This section searches 8 crystals that contain fluorine for one with a volume per atom of 15.9 Å³, to within 0.2 Å³. Candidates are calculated one at a time with r2SCAN in VASP. The table below lists the candidates together with their mean atomic mass, which is already known.

```
candidate,structure,mean atomic mass (u)
KH3F4,R-3c,14.76
NaPbF3,cubic perovskite,57.44
NaF,zinc blende,20.99
CsTlF4,Pbcm,68.88
SeF4,P2_12_12_1,30.99
YbZn2F2,P-3m1,68.36
Si2F,P6/mmm,25.06
CaHF2,R-3m,19.77
```

Earlier results for crystals that contain fluorine indicate that a higher mean atomic mass mostly goes together with a larger volume per atom. The choice of candidates was based on this.

The first calculation is made for KH3F4 and gives 11.3 Å³. This is too low, so a crystal with a higher mean atomic mass is tried next: NaPbF3, whose mean atomic mass is 57.44 u. It gives 21.7 Å³. A straight line through the last two results puts the target at a mean atomic mass of about 33.64 u. Of the remaining candidates, SeF4 comes nearest, with 30.99 u, and it gives 15.4 Å³. After three runs, the search stops here. The mean atomic mass of the wanted crystal should lie between 30.99 u and 57.44 u, as follows from the results gathered so far and from the rule used to guide the search. No untried candidate has a mean atomic mass in this range, and the nearest value found was 15.4 Å³ for SeF4.